I look for the biaxial strain in the (11-20) plane that gives TiCoGe (P-62m) a mean nearest-neighbour distance of 2.474 Å, within 0.001 Å. Method: PET-OMat-S, run in UPET. I can only run the calculation at -1.2, 0, +1.2 and +2.4 %.

I begin with 0 % and get 2.469 Å.

Current result: too low. Because stretching a crystal usually moves its atoms apart, the next setting is +2.4 %. It gives 2.474 Å. This result is within the tolerance, so no further runs are needed.